Searching over the pressure for a wanted lattice parameter a in NaZn2TlF6 (Pmm2)

The question is at what pressure the lattice parameter a of NaZn2TlF6 (Pmm2) equals 4.0902 Å, give or take 0.0060 Å. Each run is a SevenNet-0 calculation in SevenNet. Calculations can be done at 0, 2.5, 5 and 7.5 GPa and at no other setting.

The search begins at 0 GPa, with a result of 4.1398 Å. So far the result is too high. We know that pressure usually shortens the lattice parameters. That points to 2.5 GPa, which gives 4.0911 Å. This meets the target, and we stop.